Identifying a crystal with the target volume per atom among crystals of space group F-43m

The aim is to find, among 13 crystals of space group F-43m, a crystal whose volume per atom is within 0.30 Å³ of 17.00 Å³. Each candidate is calculated in turn with PBEsol in Quantum ESPRESSO. Each candidate's mean atomic mass, already known, is listed in the table.

```
candidate   mean atomic mass (u)
AlW4S8                     78.37
CoNiCuRu                   70.56
Li2InRh                    57.90
ZnFe5O8                    33.76
HfInIrRu                  146.65
BaNaZrBiO6                 55.65
CuAgAuSn                  121.77
MgCr4NiO8                  29.93
Co2AgSn                    86.11
ScAl6GaN8                  24.29
NiAg2Sn                    98.29
Be4TeO7                    22.97
BaSrTaAlO6                 52.89
```

Earlier results for crystals of space group F-43m show that those with a higher mean atomic mass mostly have a larger volume per atom, which guides the choice. We start with ZnFe5O8, whose volume per atom comes out as 10.38 Å³. The value falls short of the target, so CuAgAuSn, with a higher mean atomic mass of 121.77 u, comes next and gives 17.00 Å³. The search therefore ends here, with this crystal as the one sought.